This section describes a search for the pressure that brings the lattice parameter c of Hf2Ge (I4/mcm) to 5.2623 Å, within 0.0040 Å. All runs use SevenNet-0 in SevenNet. The set of admissible settings is restricted to 0, 3, 6 and 9 GPa.

The first run, at 0 GPa, gives 5.2911 Å.

The present value is too high. As pressure usually shortens the lattice parameters, the appropriate next setting is 3 GPa. The calculation at this setting gives 5.2617 Å. This value agrees with the target of 5.2623 Å within the tolerance, so no further run is required.